The task is to find, among 12 crystals of three elements, one with a shear modulus of 132 GPa, within 8 GPa. Candidates are calculated one by one with PET-OMat-S in UPET 0.3.1. We start from earlier calculations of the mean nearest-neighbour distance. The table gives it for every candidate.

| candidate | structure | mean nearest-neighbour distance (Å) |
|---|---|---|
| VMoN2 | R-3m | 2.10 |
| PdSnSb2 | R3m | 2.69 |
| V7WN8 | P-3m1 | 2.08 |
| TiNbAl2 | Pmmm | 2.82 |
| GeSnPb | Imm2 | 2.76 |
| Fe3CoB4 | Pc | 1.97 |
| GaFe3Bi | R-3m | 2.58 |
| NbVN2 | Pmm2 | 2.14 |
| Co6AgIr | P-6m2 | 2.51 |
| CoRh3Ru2 | P3m1 | 2.63 |
| W3Mo2N5 | Cm | 2.17 |
| Fe3Co2Pt | P4/mmm | 2.49 |

The choice is guided by earlier results. For crystals of three elements, a larger mean nearest-neighbour distance mostly means a lower shear modulus.

We start with PdSnSb2, which gives 7 GPa. Below target. We move to a smaller mean nearest-neighbour distance and calculate NbVN2, at 2.14 Å. This gives 224 GPa. Too high. Next comes Co6AgIr, whose mean nearest-neighbour distance is larger at 2.51 Å. Its result is 70 GPa. Since the result is too low, the next choice is W3Mo2N5, with a smaller mean nearest-neighbour distance of 2.17 Å. The calculation gives 133 GPa. Its result lies within the tolerance of the target value, 132 GPa. This crystal is the one sought.